The task was to find which of 10 films with (100) faces has a minimum direct gap of 0.54 eV, within 0.07 eV. The minimum direct gap was calculated for one candidate at a time with PBE+D3 in SIESTA 5.4.2. Earlier calculations had given the following values of mean nearest-neighbour distance for the candidates.

| candidate | crystal structure | film | mean nearest-neighbour distance (Å) |
|---|---|---|---|
| AlGa4As4P(100) | I-4m2 | 8.0 Å | 2.45 |
| NaZnP(100) | P4/nmm | 6.0 Å | 2.57 |
| SiGeO4(100) | Cmmm | 9.2 Å | 1.79 |
| SnO2(100) | – | 11 Å, O at the surface | 2.08 |
| ZnSnO3(100) | C2/m | 6.3 Å | 1.98 |
| AgP2(100) | P2_1/c | 11.3 Å | 2.30 |
| MgPbO2(100) | P4/nmm | 9.6 Å | 2.13 |
| CaHgF4(100) | Cmmm | 10.9 Å | 2.26 |
| CdSO4(100) | Pmn2_1 | 13.2 Å | 1.64 |
| LaSbO4(100) | Pbcn | 8.1 Å | 2.07 |

Earlier results for films with (100) faces showed that those with a larger mean nearest-neighbour distance mostly had a smaller minimum direct gap. This trend was used to choose the next candidate.

A first calculation for CdSO4(100) returned 3.05 eV.

With the result too high, the search moved to a larger mean nearest-neighbour distance: NaZnP(100) (2.57 Å), which gave 0.47 eV.

This crystal matched the requirement, and the search ended after two runs.